We want the biaxial strain in the (001) plane at which Ba2LaCu3O7 (Pmmm) has a mean nearest-neighbour distance of 2.1295 Å, give or take 0.0020 Å. The runs below use PET-MAD-S 1.6 in UPET. The choice is limited to 0, +1, +2 and +3 %, so any answer has to be one of those.

I started at 0 %, which gives 2.1002 Å.

At this point the result is too low. The physics helps here: stretching a crystal usually moves its atoms apart. So +1 % is the sensible next step, and it returns 2.1142 Å.

Fitting a straight line to the last two runs suggests +2.1 %. The closest setting on offer is +2 %, and the result is 2.1285 Å.

That meets the target within the tolerance, and the search ends here.